### Identifying a candidate with the required band gap among crystals that contain lutetium

The aim is to find which of 16 crystals that contain lutetium has a band gap of 2.8 eV, to within 0.2 eV. The band gap is calculated for one candidate at a time with r2SCAN+rVV10 in VASP. Prior to these calculations, all structures had been relaxed using r2SCAN.

Each candidate's mean atomic mass is known beforehand and is given in the table below.

```
candidate             mean atomic mass (u)
LuCd (CsCl type)                    143.69
LaLuO3 (C2/m)                        72.38
LuGa3Te4 (I422)                     111.82
Lu3Y3Ta2O14 (C2)                     62.61
LuYSi2O7 (C2/m)                      39.28
La2LuAl3O9 (P-3m1)                   45.18
LiLuO2 (I4_1/amd)                    53.48
LuAgSe2 (P2_12_12_1)                110.20
Rb2LiLuCl6 (R-3m)                    56.55
LuAl3 (P6_3/mmc)                     63.98
Lu2S3 (R-3c)                         89.22
LuY2Cd3 (P-3m1)                     115.00
LuInN2 (I4_1/amd)                    79.45
Lu2TaNbO8 (Immm)                     62.65
K2LiLuCl6 (R-3m)                     47.28
Lu3ZrTe4 (Pm-3m)                    140.82
```

For crystals that contain lutetium, previous results indicate that the band gap is mostly smaller where the mean atomic mass is higher, and the search makes use of this. LaLuO3 is taken first, and its band gap is 4.2 eV. With the value above the target, a candidate with a higher mean atomic mass is needed, and Lu2S3 (89.22 u) gives 2.8 eV. This is the crystal that was sought, and the search ends here.